Finding the biaxial strain in the (001) plane that gives ZrHf3Se2S6 (Pm) the wanted density

To find out at which biaxial strain in the (001) plane the density of ZrHf3Se2S6 (Pm) equals 5.79 g/cm³ within 0.02 g/cm³, a series of PBE+D3(BJ) runs was made in GPAW. Runs exist for 0, +1.5, +3 and +4.5 % and for no other settings.

Starting at +1.5 %, we get 5.91 g/cm³.

The value so far is too high. Since stretching a crystal usually lowers its density, the next setting to try is +3 %, which gives 5.78 g/cm³. It is within the tolerance, so the search is done after two runs.